Finding a crystal with a given band gap among crystals of four elements

We search 10 crystals of four elements for one with a band gap of 0.445 eV, within 0.090 eV. One candidate at a time is calculated with RPBE in GPAW.

From earlier calculations, the formation energy of every candidate is already known:

```
candidate   structure  formation energy (eV/atom)
AlGaIn2O6       P-6m2                     -1.7808
ZrSi2GeO8        Cmm2                     -2.1820
K2TaNbO6       P4/mmm                     -2.4017
Al2InSbP2       I-4m2                     -0.3202
Mg2TiSiO6          R3                     -2.5802
YRe2SiC          Cmcm                     -0.4766
LuAlGaN3         Imm2                     -0.6569
Mg3SiGe2N6       P31m                     -0.3438
Ba2TiSnO6       Fm-3m                     -2.4211
Zn3TeSeS         P3m1                     -0.6093
```

The choice is guided by earlier results for crystals of four elements. In these, the crystals with a higher formation energy mostly have a smaller band gap. First, Ba2TiSnO6 is calculated. The result is a band gap of 2.496 eV. This is too high, so the next candidate should have a higher formation energy. We take Zn3TeSeS, whose formation energy is -0.6093 eV/atom. It gives 0.412 eV. This matches the target of 0.445 eV within the tolerance, so this crystal is the one we are looking for.